The biaxial strain in the (0001) plane required for TiMn2 (P6_3/mmc) to have a strain normal to the plane of -1.007 %, within a tolerance of 0.200 %, is found through a series of PBE calculations in VASP 6.6.1. Runs can be carried out at -2, -1, +1 and +2 %, and at no other setting.

A first calculation at +2 % yields -1.847 %. Physical reasoning fixes the next step. The present value is too low, and a crystal that is stretched in a plane usually gets thinner across it, so the search continues with -1 %, giving 0.966 %. A linear estimate from the last two results places the target near +1.1 %. The closest setting available, +1 %, yields -0.926 %. With the result inside the tolerance, the search is complete after three runs.

The runs are summarized below in the sequence in which they were made.

```
strain (%)	normal strain (%)
2	-1.847
-1	0.966
1	-0.926
```